The question addressed here is at which pressure the lattice parameter a of Mo (bcc) reaches 3.1610 Å, within 0.0020 Å, and calculations with LAMMPS at the spline MEAM level are used to answer it. In practice this question can only be addressed at 0, 2.5, 5, 7.5 and 10 GPa, since these are the only settings at which runs are possible.

The first run, at 0 GPa, gives 3.1674 Å. The result so far was too high, and since pressure usually shortens the lattice parameters, the next run used 2.5 GPa, which gave 3.1566 Å. The target of 3.1610 Å falls between the results for 0 GPa and 2.5 GPa, two neighbouring settings, and since neither is within the tolerance, the search concluded without a match. The closest result is that of 2.5 GPa, at 3.1566 Å, while a straight line between the two points meets the target at about 1.5 GPa.